At which share of Te replaced by S does the density of Bi5SbTe9 (Cm) reach 7.28 g/cm³, within 0.04 g/cm³? We answer this with r2SCAN+D3(BJ) calculations in VASP. Calculations can be done at 0, 11.1, 55.6, 77.8 and 100 % only.

The first run, at 0 %, gives 7.37 g/cm³.

The first run was at an end of the available range, and the result came out too high. This leaves settings on one side only. The next choice is 11.1 %, which gives 7.27 g/cm³. This lies within the tolerance. The search stops here, after two runs.